This section searches for the pressure that gives BaSr2Hf4PbO12 (I4/mmm) a band gap of 3.595 eV, with a tolerance of 0.010 eV. All runs use PBE, as implemented in VASP 6.6.1. The available settings are limited to 0, 5, 10 and 15 GPa.

The first run, at 0 GPa, gives 3.491 eV.

The first run sat at the limit of the available settings and fell short of the target. The next run, with 5 GPa, gives 3.592 eV.

With 3.592 eV at 5 GPa, the target of 3.595 eV is met after two runs.